Strain along [001] under uniaxial stress and the volume per atom of Co2Mo (cubic Laves)

Goal: find the strain along [001] under uniaxial stress at which the volume per atom of Co2Mo (cubic Laves) reaches 11.65 Å³, within 0.01 Å³. Calculations with PBEsol in GPAW are used to answer this. Available settings for the runs: -0.75, 0, +0.75 and +1.5 %, and no others.

At 0 %, the first calculation returns 11.69 Å³.

With the value too high and the fact that stretching a crystal usually gives it more volume, -0.75 % is the next setting to run. It yields 11.65 Å³. Close enough to 11.65 Å³. Done after two runs.